At which pressure does the volume per atom of TiCu (P4/nmm) reach 12.38 Å³, within 0.07 Å³? PBEsol calculations in VASP are used to find out. Calculations are available only at 0, 5, 10, 15 and 20 GPa.

A first calculation at 0 GPa returns 13.83 Å³. The search moves to 5 GPa, because the value is too high and pressure lowers the volume per atom. The result there is 13.39 Å³. A linear estimate from the last two points gives about 16.5 GPa. The closest setting available, 15 GPa, gives 12.69 Å³. A straight line through the last two runs reaches the target at about 19.4 GPa. The nearest available setting is 20 GPa, which gives 12.40 Å³. This meets the target within the tolerance, which ends the search.